The target for HfTiPb2O6 (Fm-3m) is a volume per atom of 12.557 Å³, within 0.020 Å³. The setting to find is the biaxial strain in the (001) plane, and PBEsol calculations in Quantum ESPRESSO 7.5 are used for it. Only a fixed set of settings can be run here: -2.25, -1.5, -0.75 and 0 %.

At 0 %, the result is 12.943 Å³. The value so far is too high. Since stretching a crystal usually gives it more volume, the next setting to try is −0.75 %. It gives 12.816 Å³.

Going by a straight line through the last two results, the target should be near −2.28 %. At −2.25 %, the nearest setting, we get 12.569 Å³. That is within the tolerance, so the search stops here.

All runs described above, in the order they were made:

| strain (%) | volume per atom (Å³) |
|---|---|
| 0 | 12.943 |
| −0.75 | 12.816 |
| −2.25 | 12.569 |